# CdS (wurtzite): finding the strain along [1-100] under uniaxial stress that gives a wanted volume per atom

This entry tracks a search for the strain along [1-100] under uniaxial stress that brings the volume per atom of CdS (wurtzite) to 25.441 Å³, within 0.009 Å³, using HSE06 calculations in the unnamed plane-wave code. Bear in mind that we can only look at -2.25, -1.5, -0.75 and 0 %, since those are the settings for which runs can be done here.

A first calculation at 0 % yields 25.498 Å³. The value so far is too high. Since stretching a crystal usually gives it more volume, the next setting to try is -0.75 %, which gives 25.439 Å³. That meets the target within the tolerance, which ends the search after two runs. By interpolation between the runs, the value would equal 25.441 Å³ at roughly -0.725 %.